Searching crystals that contain barium for a chosen formation energy

Among 10 crystals that contain barium, one with a formation energy of -2.5241 eV/atom, within 0.0900 eV/atom, is wanted. The calculations are done with PBE in CP2K, candidate by candidate.

For each candidate we already have the volume per atom from previous calculations:

| candidate | structure | volume per atom (Å³) |
|---|---|---|
| Ba6SnPbO2 | Fm-3m | 34.630 |
| BaCaTi2O6 | Fm-3m | 12.523 |
| BaSr2Sn3O9 | P4/mmm | 14.474 |
| Ba2HfTiO6 | P4mm | 14.157 |
| Ba4NbInO8 | C2/m | 17.395 |
| BaSrCuTeO2 | P4/mmm | 21.798 |
| BaTa3O6 | R3m | 12.698 |
| Ba3SrPb4 | Cm | 41.903 |
| BaSrHf2O6 | Cmmm | 14.412 |
| BaCa2Sb2 | Cmc2_1 | 36.929 |

Earlier results for crystals that contain barium show that those with a larger volume per atom mostly have a higher formation energy. We use this to guide the choice of the next candidate.

For Ba3SrPb4, the first candidate, the calculated formation energy is -0.5867 eV/atom.

Since the result is above the target, we look for a smaller volume per atom. Ba4NbInO8, at 17.395 Å³, gives -2.5819 eV/atom.

With a result this close to -2.5241 eV/atom, this crystal is the answer, found after two runs.